The question here is at which strain along [001] under uniaxial stress the band gap of SnC3 (P-4m2) reaches 0.27 eV, within 0.02 eV. I answered it with r2SCAN calculations in VASP. I should mention that the geometries were relaxed with PBE before these calculations were done. I should say that runs are possible at -1.6, -0.8, 0 and +0.8 % and at nothing in between.

I started at 0 %, which gave 0.31 eV. That is too high, and from one run alone it isn't clear which way to go, so the second run was at +0.8 %. It gave 0.21 eV. So no available setting works here. The results for the neighbouring settings 0 % and +0.8 % bracket 0.27 eV, but both miss the tolerance. 0 % is the closer one, giving 0.31 eV. If we join the two results with a straight line, it reaches 0.27 eV at about +0.32 %.